The task is to find, among 10 crystals that contain magnesium, one with a Debye temperature of 241.43 K within 10.00 K. Candidates are calculated one after another using SevenNet-0 in SevenNet 0.13.0.

Earlier calculations have already provided the mean nearest-neighbour distance for all the candidates, which are listed here.

```
candidate	structure	mean nearest-neighbour distance (Å)
MgZn4O5	I-4m2	2.0005
Mg4CdO5	Immm	2.1183
MgAlGaSe4	I-4	2.4585
MgZnCd3O5	Cm	2.0670
Mg2SiGeO6	Cc	1.7632
MgSiGeSnN4	P1	1.9073
Mg2GaAgS4	I-42m	2.3853
MgZnSe2	P4/mmm	2.7254
MgGeN2	R-3m	2.1114
Mg4TeSe3	P3m1	2.6228
```

Previous work on crystals that contain magnesium shows that a larger mean nearest-neighbour distance mostly comes with a lower Debye temperature, which gives us a sensible order in which to try the candidates.

The first candidate is MgGeN2, whose Debye temperature comes out at 654.74 K. To bring the value down, we pick a crystal with a larger mean nearest-neighbour distance: Mg4TeSe3, at 2.6228 Å. This gives 236.01 K. The target of 241.43 K is met within the tolerance, so this is the crystal we wanted.